This search targets a minimum optical phonon frequency of 106.79 cm⁻¹, within 1.00 cm⁻¹, for BaZrO3 (cubic perovskite). The variable is the pressure, and PBE calculations in VASP supply each value. Only the settings 0, 3, 6 and 9 GPa enter the calculations, so the answer must come from among them.

We begin at 0 GPa and obtain 98.98 cm⁻¹.

The initial run, at the extreme setting, undershoots. Since nothing lies further out, the search continues inward with 3 GPa, which returns 107.42 cm⁻¹. With this result inside the tolerance, the search concludes.